Searching crystals that contain germanium for a target band gap

Our task is to find, among 16 crystals that contain germanium, a crystal with a band gap of 5.6 eV, within 0.2 eV. Each candidate is calculated in turn with rSCAN, using VASP. The crystal structures used here had been relaxed beforehand with LDA. To steer the search we use the mean atomic mass, which is already known for every candidate, as shown in the table below.

| candidate | structure | mean atomic mass (u) |
|---|---|---|
| Ge2SnTe2Se | P3m1 | 100 |
| Ge7C | P3m1 | 65 |
| Ge3C | P6_3mc | 57 |
| Hf2SiGeO8 | I-4 | 49 |
| Mg2SiGeN4 | Pc | 26 |
| SiGeO4 | P2_1 | 27 |
| Zr2SiGeO8 | I-4 | 34 |
| GeSnO4 | Cmmm | 43 |
| SiGe | wurtzite | 50 |
| BaZrGe2 | Pmn2_1 | 93 |
| Si4Ge3C | P3m1 | 43 |
| SiGeSn2O8 | Immm | 39 |
| Si3GeSnC3 | Pm | 39 |
| Ge3Sn | P6_3mc | 84 |
| SiGe7 | P3m1 | 67 |
| Si3GeO8 | C2 | 24 |

Among crystals that contain germanium, a higher mean atomic mass has mostly gone together with a smaller band gap in earlier results. We use this trend to decide which candidate to try next.

We start with Ge2SnTe2Se, whose band gap comes out as 0.3 eV.

As the last result is too low, we pick GeSnO4, whose mean atomic mass of 43 u is lower, and find 1.9 eV.

Since the value is too low, the search turns to a lower mean atomic mass, choosing Si3GeO8 (24 u). It gives 5.6 eV.

With this result inside the tolerance, we have found the crystal we were looking for.